The surface energy across films that contain mercury and the search for a target value

Using PET-MAD-S 1.6+D3(BJ) in UPET, we calculate the surface energy of 11 films that contain mercury one by one until a value of 0.26 J/m², within 0.01 J/m², is found. Values of the mean nearest-neighbour distance are already available for all candidates from earlier calculations and are summarized in the following table.

| candidate | crystal structure | film | mean nearest-neighbour distance (Å) |
|---|---|---|---|
| Hg2TeSe(11-20) | R3m | 6.9 Å | 2.676 |
| KHgSe(001) | C2/m | 14.5 Å | 2.927 |
| ZnHgTeSe(11-20) | R3m | 8.8 Å | 2.542 |
| CdHg4Te5(11-20) | R3m | 6.9 Å | 2.786 |
| Cd5HgS6(010) | Cm | 18.9 Å | 2.503 |
| CdHg4TeSe4(010) | Imm2 | 9.0 Å | 2.620 |
| Cd3Hg2SeS4(100) | I-4m2 | 4.2 Å | 2.474 |
| CdHgTeS(11-20) | R3m | 8.7 Å | 2.578 |
| MgZn3Hg2O6(100) | C2 | 5.1 Å | 1.899 |
| Mg2HgTe2Se(100) | Imm2 | 6.7 Å | 2.668 |
| HgSe(11-20) | wurtzite | 6.6 Å | 2.614 |

Earlier results for films that contain mercury show a tendency for the surface energy to be lower when the mean nearest-neighbour distance is larger. This is used to guide the selection.

The search begins with MgZn3Hg2O6(100). Its surface energy is 0.85 J/m². Since the result is too high, the next candidate should have a larger mean nearest-neighbour distance. We choose CdHg4Te5(11-20), with 2.786 Å, and obtain 0.34 J/m². A linear estimate from the last two results places the target near a mean nearest-neighbour distance of 2.925 Å. The closest remaining candidate is KHgSe(001) (2.927 Å), which yields 0.26 J/m². This value agrees with the target of 0.26 J/m² within the tolerance, so this crystal is the one looked for.